**Target lattice parameter c for CrNiSe2 (P-3m1): a search over the pressure**

To find the pressure for which the lattice parameter c of CrNiSe2 (P-3m1) is 5.4755 Å (within 0.0050 Å), I ran a series of PBEsol calculations in VASP. Only 0, 2.5, 5 and 7.5 GPa can be used as settings.

A first run at 0 GPa results in 5.5522 Å. The value so far is too high. Since pressure usually shortens the lattice parameters, I moved to 5 GPa, which gave 5.4895 Å. The change was in the right direction but too small. Going further, to 7.5 GPa, gives 5.4630 Å. Since the target of 5.4755 Å lies between the results of the adjacent settings 5 GPa and 7.5 GPa, and neither is within the tolerance, the search stops here without a match. I take 7.5 GPa as the closest setting (5.4630 Å). A linear estimate puts the target at about 6.3 GPa.

All runs discussed above are listed in the table that follows, from first to last.

\begin{tabular}{lr}
\hline
pressure (GPa) & c (Å) \\
\hline
0 & 5.5522 \\
5 & 5.4895 \\
7.5 & 5.4630 \\
\hline
\end{tabular}